# Screening crystals that contain oxygen for a target band gap

Which of the 13 crystals that contain oxygen reaches a band gap of 6.712 eV, within 0.300 eV? To answer this, G0W0@PBE calculations in VASP are run for one candidate at a time. All calculations start from structures previously relaxed with PBEsol. Known in advance, the mean atomic mass of the candidates is shown below.

```
candidate  structure  mean atomic mass (u)
Si2CO6            C2                 18.24
SnCO4             C2                 32.45
ZrSnO3          P4mm                 51.59
CaZrAl2O6     P4/mmm                 28.13
ZrSO           P-4m2                 46.43
In2SiGeO7         Cm                 40.21
SiO2           I-42d                 20.03
AlAuO2      P6_3/mmc                 63.99
TiGeO4          P6_3                 30.75
BaTi2SnO6     P4/mmm                 44.78
ScAlO3           R3m                 23.99
SrTi2GeO6     P4/mmm                 35.20
CaSnB2O6         R-3                 27.64
```

The choice draws on earlier results for crystals that contain oxygen: those with a higher mean atomic mass mostly show a smaller band gap.

1. For CaSnB2O6, the first candidate, the band gap comes out as 6.330 eV.
2. The value lies below the target, so the search turns to a lower mean atomic mass and takes ScAlO3, at 23.99 u. This gives 6.416 eV.

This crystal is the one the search was looking for, found after two runs.